The question: at which pressure does the Fermi velocity of TiAl3 (I4/mmm) reach 4.708 ×10⁵ m/s, within 0.008 ×10⁵ m/s? Calculations with PBE in CP2K 2026.2 answer it. Only the settings 0, 3, 6 and 9 GPa are open to us.

We begin at 0 GPa. The result is 4.646 ×10⁵ m/s. The first run used an extreme setting. Its value is too low. Only settings on one side remain. The next run uses 6 GPa. It gives 4.756 ×10⁵ m/s. The last two runs define a straight line. That line hits the target at roughly 3.4 GPa. The run at 3 GPa, the nearest setting, gives 4.705 ×10⁵ m/s. This meets the target within the tolerance. The search took three runs.